Here the question is which of 16 crystals that contain gallium gives a minimum direct gap of 0.322 eV. A deviation of 0.060 eV is allowed. The minimum direct gap is calculated candidate by candidate, using LDA in GPAW 26.7.0. The crystal structures were relaxed beforehand with r2SCAN+D3(BJ).

Each candidate comes with a known mean atomic mass. The values are listed here.

\begin{tabular}{lrr}
\hline
candidate & structure & mean atomic mass (u) \\
\hline
GaN5O14 & I-4 & 18 \\
Ga2SeS & C2/m & 63 \\
GaInO3 & Cmc2\_1 & 47 \\
GaB5N6 & P-62m & 17 \\
Ga2TeS2 & I4\_1md & 66 \\
Ga4Se3S & Cm & 68 \\
Ga6Te2Se3S & Cm & 79 \\
Ga2TeSe & R3m & 87 \\
GaSe & R3m & 74 \\
Ga3InSe4 & P3m1 & 80 \\
GaIn3S4 & Pm & 68 \\
GaS & R3m & 51 \\
GaInS2 & P3m1 & 62 \\
GaTe & R3m & 99 \\
Ga5InTe6 & Cm & 102 \\
AlGa3B2N6 & Cm & 28 \\
\hline
\end{tabular}

For crystals that contain gallium, earlier results link two properties. When the mean atomic mass is higher, the minimum direct gap is mostly smaller. The search follows this trend. First comes GaS. Its result is 1.520 eV. The value is too high. The next crystal, Ga2TeSe, has a higher mean atomic mass: 87 u. It gives 0.461 eV. The last two results define a straight line. That line meets the target at a mean atomic mass near 92 u. So GaTe is next, at 99 u. It yields 0.475 eV. The result for GaTe moved away from the target. This goes against the rule of thumb. So the mean atomic mass is not all that counts. The search goes on. Since the result exceeds the target, Ga5InTe6 follows, with a higher mean atomic mass of 102 u, and yields 0.364 eV. This crystal meets the target of 0.322 eV. The search is complete.